**Matching a required density of states near the Fermi level within a set of films that contain hafnium**

Calculations with PBE in Quantum ESPRESSO are used to find, among 11 films that contain hafnium, one whose density of states near the Fermi level equals 0.65 states/eV per atom within 0.01 states/eV per atom. One candidate is calculated at a time.

For reference, the mean nearest-neighbour distances of the candidates, taken from earlier calculations, are as follows.

```
candidate,crystal structure,film,mean nearest-neighbour distance (Å)
Hf2NiRu(110),P4/mmm,4.5 Å,2.567
HfNb3N4(100),Imm2,6.0 Å,2.085
Hf2Ti2CN3(11-20),R-3m,4.7 Å,2.129
Hf4N3(100),I4/mmm,6.8 Å,2.208
Hf2PtSi3(001),–,"8 Å, Pt at the surface",2.517
HfTi4N5(001),I4/m,6.5 Å,2.071
HfTiSi4(010),Amm2,7.2 Å,2.498
ZrHf2C3(10-10),P-3m1,8.6 Å,2.196
Zr2HfTi2N5(110),I4/mmm,6.7 Å,2.149
HfVPb(001),–,"7 Å, Pb at the surface",2.830
ZrHfC2(11-20),R-3m,9.9 Å,2.229
```

The search draws on a tendency seen in earlier results for films that contain hafnium, where those with a larger mean nearest-neighbour distance mostly also have a higher density of states near the Fermi level. The search starts with HfNb3N4(100), which gives 0.58 states/eV per atom. This result is too low. A crystal with a larger mean nearest-neighbour distance is therefore next. This is Hf2Ti2CN3(11-20), with a mean nearest-neighbour distance of 2.129 Å. It gives 0.54 states/eV per atom. For Hf2Ti2CN3(11-20), the value departed from the target against expectation, which indicates that the mean nearest-neighbour distance is not the only relevant factor. Since the result is below target, Hf4N3(100) is chosen for its larger mean nearest-neighbour distance of 2.208 Å. It gives 0.56 states/eV per atom. On a straight line through the last two points, the target corresponds to a mean nearest-neighbour distance of approximately 2.564 Å. The nearest remaining crystal, Hf2NiRu(110) (2.567 Å), gives 0.65 states/eV per atom. With this result the target of 0.65 states/eV per atom is met within the tolerance, and this crystal is therefore the answer.